## Finding the strain along [001] under uniaxial stress that gives Na3Ag2F5 (Immm) the right minimum direct gap

To settle which strain along [001] under uniaxial stress yields a minimum direct gap of 1.44 eV for Na3Ag2F5 (Immm), within 0.01 eV, a series of PBE calculations was run in GPAW. Because runs can only be performed at -2, -1, 0, +1 and +2 %, the question comes down to choosing among these settings.

Starting at 0 %, the calculation returns 1.39 eV.
Too low, then. With just one result there is no telling which way to turn, so the search tries +1 % next and obtains 1.42 eV.
A straight line through the last two runs reaches the target at about +1.7 %. The nearest available setting is +2 %, which gives 1.45 eV.
The result sits close enough to the target to count as a hit, and the search finishes after three runs.